## Search among crystals that contain tantalum for a target density of states near the Fermi level

Target: density of states near the Fermi level of 0.596 states/eV per atom, tolerance 0.020 states/eV per atom. Candidates: 10 crystals that contain tantalum. Method: r2SCAN. Program: the unnamed code. Calculations are made one candidate at a time. The volume per atom of each candidate, known from earlier calculations, is listed below.

| candidate | structure | volume per atom (Å³) |
|---|---|---|
| TaVRuW | F-43m | 15.0 |
| TaP2 | P6/mmm | 14.6 |
| Ti2TaNbRu4 | Pmmm | 15.0 |
| TiTaGe2 | Pmmm | 16.2 |
| Ta6AlNi | Pm-3 | 16.8 |
| TaAs2 | I4/mmm | 16.6 |
| Zr2Ta2CN | P3m1 | 15.0 |
| Ti2TaSi4Ge2 | C222 | 14.7 |
| TaN | P6_3/mmc | 10.8 |
| TiTa2C3 | I4/mmm | 10.8 |

Selection rule, valid for crystals that contain tantalum: a larger volume per atom mostly indicates a higher density of states near the Fermi level, according to earlier results.

Run 1, TaN: 0.208 states/eV per atom. Since the value falls short of the target, the search moves to a larger volume per atom. TaP2, at 14.6 Å³, gives 0.590 states/eV per atom. This crystal is the one sought, and the search ends.